# Search among crystals of space group P-4m2 that contain tellurium for a given band gap

Problem: which of 10 crystals of space group P-4m2 that contain tellurium has a band gap of 0.55 eV, within 0.10 eV? The band gap is calculated with HSE06@PBE in GPAW 26.7.0, one candidate at a time. The geometries come from an earlier relaxation with PBEsol. For each candidate, the mean atomic mass is already available:

```
candidate   mean atomic mass (u)
Mg4Te3Se                    69.9
Pb2TeSe                    155.2
Mg2TeSe                     63.8
MgZnTe2                     86.2
Mg2ZnCdTe4                  92.1
Zn4Te3Se                    90.4
Cd3HgTe4                   131.0
CdSnTe2                    121.6
Be4Te3Se                    62.2
Ca4Te3Se                    77.8
```

For crystals of space group P-4m2 that contain tellurium, earlier results indicate that the band gap is mostly smaller where the mean atomic mass is higher. The choice of candidates follows this trend. The first candidate is Ca4Te3Se. Its band gap comes out at 3.27 eV. The last result is too high, so the next candidate has a higher mean atomic mass: Pb2TeSe, with 155.2 u. It gives 0.57 eV. The result is within the tolerance, so this is the crystal that was looked for.